**Volume per atom among crystals that contain phosphorus**

Among 12 crystals that contain phosphorus, a crystal with a volume per atom within 0.400 Å³ of 27.464 Å³ is sought. Each candidate is calculated in turn with PET-OMAD-S, using UPET 0.3.1. The table below gives the known mean atomic mass of every candidate.

```
candidate                mean atomic mass (u)
Zn4Cd2Hg2P4Br3Cl (Fmm2)                 80.41
Ba3SbP (Pmm2)                          112.94
AlB2P3 (P3m1)                           23.59
Al2In3As4P (Cm)                         72.91
Bi2Sb2P3Cl3 (Cm)                        86.08
Ti2P4Te (P-6m2)                         49.60
In3AsP2 (P3m1)                          80.22
Nb2SbPS2 (Cm)                           67.11
In3AsPN (P3m1)                          77.39
Al7SbAs5P (R3m)                         51.16
Ga2AsP (P2_13)                          61.34
NaZnP (P4/nmm)                          39.78
```

The choice is guided by earlier results for crystals that contain phosphorus, in which a higher mean atomic mass mostly coincides with a larger volume per atom. The search begins with Ga2AsP. Its volume per atom is 19.596 Å³. Being below the target, this calls for a higher mean atomic mass. Bi2Sb2P3Cl3, at 86.08 u, gives 28.133 Å³. From a straight line through the two latest results, the target corresponds to a mean atomic mass of roughly 84.14 u. Among the remaining crystals, Zn4Cd2Hg2P4Br3Cl (80.41 u) is closest. Its result is 25.390 Å³. The search produced no match. Its rule and the results obtained narrow the required mean atomic mass to between 80.41 u and 86.08 u, and no candidate still untested lies in that range. Of the crystals computed, Bi2Sb2P3Cl3 gave the closest value, 28.133 Å³.